I want to find which of the 11 point defects in crystals that contain magnesium reaches a defect formation energy of -2.8 eV, within 0.3 eV. To answer this I calculate one candidate at a time with PBE in VASP. From earlier calculations I already have the outward shift of the neighbours of every candidate. They are listed here.

| candidate | crystal structure | defect | mean outward shift of neighbours (Å) |
|---|---|---|---|
| Mg2GeSnO6 | R3 | Sn vacancy, cell of 39 atoms | 0.20 |
| Mg5Zn3O8 | C2/m | Mg-on-Zn antisite (site 1 of 2), cell of 32 atoms | -0.03 |
| MgZn3O4 | Pmm2 | Zn-on-Mg antisite, cell of 32 atoms | 0.02 |
| MgCdS2 | P3m1 | Cd vacancy, cell of 35 atoms | -0.03 |
| Mg3MnTe4 | P-4m2 | Mn vacancy, cell of 31 atoms | 0.00 |
| Mg5Zn2O7 | C2/m | Zn vacancy, cell of 27 atoms | 0.12 |
| Mg2Cd3Te5 | R3m | Te vacancy (site 3 of 5), cell of 29 atoms | -0.25 |
| MgGa2O4 | spinel | Ga vacancy, cell of 27 atoms | 0.21 |
| Mg6CdFeO8 | P4/mmm | O vacancy (next to 6 Mg), cell of 31 atoms | 0.04 |
| Mg2SiGeN4 | Pc | Ge-on-Mg antisite (site 2 of 2), cell of 32 atoms | 0.14 |
| Mg3ZnO4 | R-3m | O vacancy (next to 6 Mg), cell of 31 atoms | 0.01 |

Earlier results for point defects in crystals that contain magnesium show that those with a larger outward shift of the neighbours mostly have a higher defect formation energy. I used this to guide the choice.

The first candidate is the Sn vacancy in Mg2GeSnO6, with a defect formation energy of 9.8 eV.

The value lies above the target, which points to a smaller outward shift of the neighbours. The next candidate is the Mg-on-Zn antisite in Mg5Zn3O8, with -0.03 Å, and it yields -2.9 eV.

The result meets the target value -2.8 eV, so this is the crystal I was looking for.